## CsRbPtCl6 (F-43m): finding the pressure that gives the wanted minimum direct gap

Here we look for a pressure that brings the minimum direct gap of CsRbPtCl6 (F-43m) to 1.59 eV. The tolerance is 0.03 eV. The runs use PBEsol in GPAW. Only a fixed set of settings can be run: 0, 2, 4 and 8 GPa.

The first run, at 0 GPa, gives 1.88 eV. The first run sat at one end of the settings, and the value was too high. There is nowhere to go but the other way. So the next run uses 4 GPa, which gives 1.49 eV. Now we know the target lies between 0 GPa and 4 GPa. The next run is at 2 GPa. It gives 1.65 eV. The settings 2 GPa and 4 GPa are neighbours, and the target of 1.59 eV lies between their results. Neither result is within the tolerance, though. The closest is 2 GPa, with 1.65 eV. A straight line between the two results reaches the target at about 2.7 GPa.

All the runs above are gathered in the next table. The order is the order in which they were run.

| pressure (GPa) | minimum direct gap (eV) |
|---|---|
| 0 | 1.88 |
| 4 | 1.49 |
| 2 | 1.65 |